The question addressed here is which of 11 crystals that contain oxygen has a bulk modulus of 157.2 GPa, within 3.0 GPa. The bulk modulus is calculated for one candidate at a time with MACE-MPA-0 in MACE. Previous calculations have established the formation energy of each candidate, and these values are summarized in the table.

```
candidate            formation energy (eV/atom)
Ba4PbO5 (I4/m)                            -2.30
Ga2CuAgO4 (P-6m2)                         -1.42
Na5Ag3O4 (I4/mmm)                         -0.93
Zr3HfO8 (P2)                              -3.55
K2TaNbO6 (Fm-3m)                          -2.71
CdGeH2O4 (Pm)                             -1.40
Al3InCd2O8 (R-3m)                         -2.31
LuSiO (R-3m)                              -2.31
Mg2Zn3CdO6 (C2)                           -1.88
BaSrTiSnO6 (Pmmm)                         -2.78
BaSrHfSnO6 (P4/mmm)                       -2.93
```

Among crystals that contain oxygen, previous calculations indicate that a higher formation energy generally accompanies a lower bulk modulus. The search is directed accordingly.

Starting with Mg2Zn3CdO6, the calculated bulk modulus amounts to 110.8 GPa. As the result is too low, BaSrTiSnO6 is chosen next, its formation energy of -2.78 eV/atom being lower. It produces 148.6 GPa. According to a straight line through the two most recent results, the target corresponds to a formation energy of about -2.98 eV/atom. The candidate closest to this value is BaSrHfSnO6, with -2.93 eV/atom, and it produces 146.0 GPa. The result for BaSrHfSnO6 moved away from the target, contrary to the rule of thumb, which shows that the formation energy does not determine the outcome alone. The search continues nonetheless. Since the value falls short of the target, the search turns to a crystal with a lower formation energy, namely Zr3HfO8 (-3.55 eV/atom). The result is 155.2 GPa. This crystal is therefore the one sought, and the search concludes.